We seek the biaxial strain in the (001) plane at which Ca2In (Pnma) has a density of 3.251 g/cm³, to within 0.007 g/cm³. The density is calculated with r2SCAN using VASP. Consider only -1, 0, +1 and +2 %, since runs at any other setting are not possible here.

A first calculation at 0 % gives 3.347 g/cm³. The current result is too high. It is known that stretching a crystal usually lowers its density. The search therefore moves to +2 %, which gives 3.253 g/cm³. The value is accepted. In total, two runs were made.